# Finding the biaxial strain in the (0001) plane at which Al3In2N5 (R3m) reaches a given band gap

Calculations with mBJ in VASP 6.6.1 are used to find a biaxial strain in the (0001) plane for Al3In2N5 (R3m). At that setting, the band gap should equal 1.887 eV within 0.007 eV. Before these calculations, all structures were relaxed with PBEsol. The choice of setting is limited. A run can be made at -1, 0, +1 and +2 % only.

The search starts at +1 %, which gives 1.858 eV. The value is too low, but one run gives no direction. A further run at -1 % is needed. It yields 1.753 eV. The last two runs define a straight line. It meets the target at roughly +1.6 %. The closest setting available is +2 %, with a result of 1.886 eV. The target of 1.887 eV is thus met. The search required three runs.

The following table summarises the runs. The order is that in which they were carried out.

| strain (%) | band gap (eV) |
|---|---|
| 1 | 1.858 |
| -1 | 1.753 |
| 2 | 1.886 |